## Matching a wanted band gap within crystals that contain aluminium

I wanted to find, among 12 crystals that contain aluminium, one with a band gap of 1.5 eV give or take 0.1 eV. Each candidate was calculated in turn with PBEsol in CP2K.

Earlier calculations give the formation energy of each candidate, listed in the table below.

```
candidate             formation energy (eV/atom)
AlGa2SbN4 (P-4m2)                         −0.326
La2ScAlO6 (Cm)                            −3.307
Al2CdAg5 (Pmm2)                           −0.094
CsRbAl2Cl6 (F-43m)                        −1.574
AlGaAsP (Fmm2)                            −0.421
Al3Cu (P4/mmm)                            −0.100
AlSi2O6 (C222)                            −2.501
Al8In2Sb5P5 (Cm)                          −0.245
AlRe2B2 (Cmmm)                            −0.220
ScAlGa2O6 (Cm)                            −2.556
Al2Pt (antifluorite)                      −0.869
Sc2AlIn3N6 (Pmm2)                         −0.774
```

Among crystals that contain aluminium, a higher formation energy has mostly gone with a smaller band gap in earlier results. I relied on that when picking candidates.

1. I started with Al3Cu, which gives 0.0 eV.
2. The value is too low, so CsRbAl2Cl6 is tried next for its lower formation energy of −1.574 eV/atom. It gives 1.7 eV.
3. This is too high, so a crystal with a higher formation energy is next: Al2Pt, with −0.869 eV/atom. It gives 0.0 eV.

I'm wrapping this up after three runs without finding a suitable crystal. The results and the search rule both put the formation energy I need between −1.574 eV/atom and −0.869 eV/atom, with 1.5 eV as the goal. Of the remaining candidates, none lies in that interval. The best I have is CsRbAl2Cl6, which came out at 1.7 eV.